The aim is to find the biaxial strain in the (10-10) plane at which Cd2Hg2SeS3 (P3m1) has a volume per atom of 27.719 Å³, within 0.050 Å³. Method: PBE in VASP. Calculations can be done at -2, -1, 0, +1 and +2 % and at no other setting.

A run at +2 % yields 28.013 Å³. The current value is too high. It is known that stretching a crystal usually gives it more volume. This points to +1 %, and the run there gives 27.749 Å³. This meets the target of 27.719 Å³ within the tolerance, and the search ends after two runs.